This search concerns ThGeO4 (I4_1/a). We want its density to come to 7.977 g/cm³, within 0.010 g/cm³, by choosing the biaxial strain in the (001) plane. Each setting is calculated with PBEsol in the unnamed plane-wave code. The runs are limited to -1.5, -0.75, 0, +0.75 and +1.5 %.

A first run at 0 % gives 8.090 g/cm³. The last result was too high. The next step follows from the fact that stretching a crystal usually lowers its density. We therefore try +1.5 %. The run gives 7.971 g/cm³. The tolerance is met. The search took two runs in total. An interpolation between the runs puts exactly 7.977 g/cm³ at about +1.424 %.